Calculations with PBE in VASP 6.6.1 are used to find the strain along [001] under uniaxial stress at which the volume per atom of KBa4Sb3O (I4/mcm) equals 37.326 Å³ to within 0.030 Å³. Only -1, 0, +1 and +2 % are available as settings for the runs.

A first run at 0 % gives a value of 37.508 Å³.

Status: the value is too high. It is known that stretching a crystal usually gives it more volume. Setting −1 % lies on the side this indicates, and its result is 37.333 Å³.

That meets the target of 37.326 Å³ within the set tolerance, so no further runs are needed.